Search among crystals that contain antimony for a specified effective electron mass

Which of 9 crystals that contain antimony has an effective electron mass of 0.72 mₑ within 0.03 mₑ? To answer this, candidates were calculated one after another using rev-vdW-DF2 as implemented in CP2K 2026.2. The structures employed here were taken from earlier relaxations performed with PBEsol. Each candidate's band gap is already known from earlier calculations, and the values are tabulated as follows.

\begin{tabular}{lr}
\hline
candidate & band gap (eV) \\
\hline
Rb2Al2Sb2O7 (P-3m1) & 3.49 \\
AlGa3SbAs2P (Cm) & 0.35 \\
K4Mg4Sb3P (I4mm) & 1.17 \\
Cs2Al2Sb2O7 (P-3m1) & 3.57 \\
Li6SbAs (Amm2) & 0.55 \\
Al2Ga2SbAs2P (Cm) & 0.50 \\
K2Al2Sb2O7 (P-3m1) & 3.39 \\
Al2SbAs (P3m1) & 0.34 \\
K2Mg2SbP (Imma) & 1.34 \\
\hline
\end{tabular}

Earlier results for crystals that contain antimony show that those with a larger band gap mostly have a larger effective electron mass, and this trend was used to guide the choice of candidates.

For Cs2Al2Sb2O7, taken first, the result is 0.76 mₑ. The value lies above the target. The next candidate, K2Al2Sb2O7, has a smaller band gap of 3.39 eV and yields 0.70 mₑ. This crystal is therefore the one sought, and the search ends here.